Finding the right biaxial strain in the (001) plane for the in-plane stress of ZrTi3Si3Ge (Pm)

In this part we want to find the biaxial strain in the (001) plane at which the in-plane stress of ZrTi3Si3Ge (Pm) reaches 2.082 GPa, within 0.400 GPa. To answer this we ran calculations with PET-OMat-S in UPET 0.3.1. Our choice was restricted to the settings we could actually run, which were -1.6, -0.8, +0.8 and +1.6 %.

The first run, at -1.6 %, gives -4.100 GPa. Our current value is too low. From physics we expect that more stretching needs more tensile stress. Following that, we chose -0.8 %, and it gave -2.010 GPa.

A straight line through the last two runs reaches the target at about +0.77 %. The nearest setting we can use is +0.8 %, and it gives 1.915 GPa. We stopped here, since this result is within the tolerance. In total the search took three runs.